# Finding the biaxial strain in the (001) plane that gives Zr3HfO8 (Amm2) its wanted band gap

The aim is to find the biaxial strain in the (001) plane at which Zr3HfO8 (Amm2) attains a band gap of 3.78 eV, to within 0.04 eV. Calculations with PBEsol in VASP provide the answer. Only the settings -3, -1.5, 0, +1.5 and +3 % enter the calculations, so the answer must come from among them.

The search starts at 0 %, where the result is 4.08 eV. This is too high, and a single run does not show which way to go, so a second run follows at -1.5 %. It gives 4.15 eV. The step takes us away from the target, so the next run goes the opposite way, to +1.5 %, and yields 3.77 eV. This is within the tolerance of the target value, so the search ends. From an interpolation between the runs, exactly 3.78 eV falls at about +1.45 %.

The following table collects each run in turn, from first to last.

| strain (%) | band gap (eV) |
|---|---|
| 0 | 4.08 |
| -1.5 | 4.15 |
| 1.5 | 3.77 |